The aim was a volume per atom of 14.27 Å³ for VPt (Pmma), within 0.01 Å³, by varying the strain along [010] under uniaxial stress. Calculations used MACE-MPA-0 in MACE. Only -1.6, -0.8, 0, +0.8 and +1.6 % are available as settings for the runs.

The first run, at 0 %, gives 14.32 Å³.

It is known that stretching a crystal usually gives it more volume. The result so far was too high, so the next setting was -0.8 %. This gave 14.26 Å³.

The result is close enough to 14.27 Å³, so no further runs were needed.

By interpolation, the value would be exactly 14.27 Å³ at about -0.667 %.